Mean nearest-neighbour distance of crystals of space group P6_3/mmc: selection of a candidate

The aim is to find which of 12 crystals of space group P6_3/mmc has a mean nearest-neighbour distance of 2.34 Å, within 0.03 Å. The mean nearest-neighbour distance is calculated for one candidate at a time with WC in Quantum ESPRESSO 7.5.

Each candidate is listed below with its known mean atomic mass.

| candidate | mean atomic mass (u) |
|---|---|
| NaBC | 15 |
| ScCr2 | 50 |
| TiC | 30 |
| Na2Se | 42 |
| Ge | 73 |
| Ni2Ge | 63 |
| C | 12 |
| LiBC | 10 |
| AlCuO2 | 31 |
| ScN | 29 |
| Si | 28 |
| Ti2AlN | 34 |

Earlier results for crystals of space group P6_3/mmc show that those with a higher mean atomic mass mostly have a larger mean nearest-neighbour distance. This was used to guide the choice. The first candidate is C, with a mean nearest-neighbour distance of 1.54 Å. Too low a value calls for a higher mean atomic mass. The next candidate, ScCr2 with 50 u, gives 2.59 Å. A straight line through the last two results puts the target at a mean atomic mass of about 41 u. Of the crystals left, Na2Se comes nearest, at 42 u, and gives 2.96 Å. For Na2Se, the result moved away from the target despite the rule of thumb. This indicates that mean atomic mass alone is not decisive. Since the value is too high, the next candidate should have a lower mean atomic mass. NaBC (15 u) is chosen and gives 1.96 Å. A straight line through the last two results puts the target at a mean atomic mass of about 25 u. Of the candidates left, Si comes nearest, with 28 u, and it gives 2.35 Å. With this result the search is complete: this crystal is the one required.